This section identifies which of 12 crystals that contain aluminium has an effective electron mass of 0.389 mₑ, within 0.030 mₑ. We calculated candidates one by one with LDA in SIESTA 5.4.2. The crystal structures had been relaxed beforehand with PBE+D3(BJ). For each candidate, the band gap is known from earlier calculations, as shown in the following table.

```
candidate           band gap (eV)
Al2SbPO8 (P222)             2.664
Al2BiPO8 (P222)             1.403
Al4Se3S (P3m1)              1.070
AlB4N5 (Fmm2)               2.735
ScAlTeSe2 (R3m)             0.513
ScAlB10N12 (Imm2)           2.861
AlGa3Te2Se2 (Cm)            0.389
ZnAl2SiO6 (P-3m1)           0.611
AlGaIn2Se3S (P3m1)          0.494
Al2AsPO8 (P222)             3.282
Al7GaTe4Se4 (R3m)           0.504
LiAlI4 (I4_1md)             0.940
```

Earlier results for crystals that contain aluminium show that those with a larger band gap mostly have a larger effective electron mass. We used this to guide the choice. The first candidate is Al2BiPO8. Its effective electron mass is 0.917 mₑ. The value is too high. The next candidate, AlGa3Te2Se2, has a smaller band gap of 0.389 eV and gives 0.112 mₑ. A straight line through the last two results points to a band gap near 0.738 eV. The nearest candidate left is ZnAl2SiO6 (0.611 eV), and it gives 0.450 mₑ. A linear estimate places the target near a band gap of 0.571 eV. The closest remaining candidate is ScAlTeSe2, with 0.513 eV, which gives 0.416 mₑ. Its value matches 0.389 mₑ within the tolerance, so this crystal is the one we looked for.